We determine, with rev-vdW-DF2 in Quantum ESPRESSO, the strain along [1-100] under uniaxial stress at which Ge2Sb2Te5 (P-3m1) attains a mean nearest-neighbour distance of 3.0048 Å to within 0.0007 Å. Calculations are available only at -1, 0, +1 and +2 %.

We begin at +1 % and obtain 3.0027 Å.

Because stretching a crystal usually moves its atoms apart, a value that is too low points to +2 %. It gives 3.0047 Å. This is within tolerance of the target, and no further runs are needed.